The lattice parameter b of ZrTaW2S8 (Pmm2) as a function of share of S replaced by Se

Using PBE+D3(BJ) in VASP 6.6.1, we search for the share of S replaced by Se that gives ZrTaW2S8 (Pmm2) a lattice parameter b of 12.6605 Å, within a tolerance of 0.0300 Å. In this set of calculations, runs are possible at 0, 12.5, 62.5, 75 and 100 % and nowhere in between.

A first run at 12.5 % comes out at 12.1404 Å. The value is too low, and one run alone does not show the direction, so we add a run at 0 %. Result: 11.9951 Å. Going by a straight line through the two latest runs, the target sits at about 57 %. We run at 62.5 % and obtain 12.5079 Å. A straight line through the last two runs reaches the target at about 81 %. The nearest available setting is 75 %, and it gives 12.5596 Å. The last two runs, joined by a straight line, point to roughly 99 %. We take 100 %, the nearest option, which gives 12.6640 Å. This is within the tolerance, and no further runs are needed.